Which of 10 sheets that contain hafnium reaches an ionisation energy of 6.279 eV, within 0.040 eV? To answer this, the ionisation energy is computed with HSE06@PBE in GPAW for one candidate at a time. Structural relaxation was carried out earlier with r2SCAN+D3(BJ), and the relaxed structures served as input for these calculations. As a starting point, the workflow draws on earlier calculations of the band gap, listed here for every candidate.

```json
[
  {"candidate": "HfS2", "form": "single layer", "band gap (eV)": 2.231},
  {"candidate": "HfSeS", "form": "5 layers", "band gap (eV)": 1.409},
  {"candidate": "HfPt2S6", "form": "single layer", "band gap (eV)": 2.416},
  {"candidate": "Hf2Se3S", "form": "3 layers", "band gap (eV)": 1.351},
  {"candidate": "ZrHf4Se10", "form": "2 layers", "band gap (eV)": 1.330},
  {"candidate": "ZrHfSe2S2", "form": "2 layers", "band gap (eV)": 1.539},
  {"candidate": "HfPtS4", "form": "single layer", "band gap (eV)": 1.606},
  {"candidate": "HfSe2", "form": "single layer", "band gap (eV)": 1.437},
  {"candidate": "ZrHf3Se3S5", "form": "single layer", "band gap (eV)": 1.604},
  {"candidate": "Hf2SnS6", "form": "single layer", "band gap (eV)": 1.968}
]
```

Among sheets that contain hafnium, earlier results show that those with a larger band gap mostly have a higher ionisation energy. This guides the choice of the next candidate.

The first calculation, for ZrHf3Se3S5, yields 6.390 eV. This is too high, so the next candidate should have a smaller band gap. The choice is ZrHfSe2S2, whose band gap is 1.539 eV, and it gives 6.286 eV. With this value the crystal meets the requirement, and no further candidates need to be calculated.